The question here concerns Si3Ge4Sn (Pmm2): what biaxial strain in the (001) plane brings its volume per atom to 23.666 Å³, give or take 0.060 Å³? Calculations with PBE, carried out in GPAW, provide the answer. For this question we are restricted to runs at -1, 0, +1 and +2 %.

Starting at 0 %, we obtain 23.781 Å³.

The result up to this point is too high. It is known that stretching a crystal usually gives it more volume, so the setting has to be shifted accordingly, and with -1 % the calculation gives 23.481 Å³. In the end, no setting qualifies. The target of 23.666 Å³ falls between the results for the adjacent settings -1 % and 0 %, and both lie outside the tolerance. The closest result belongs to 0 %, namely 23.781 Å³, and linear interpolation between the two indicates that the target would be met at about -0.4 %.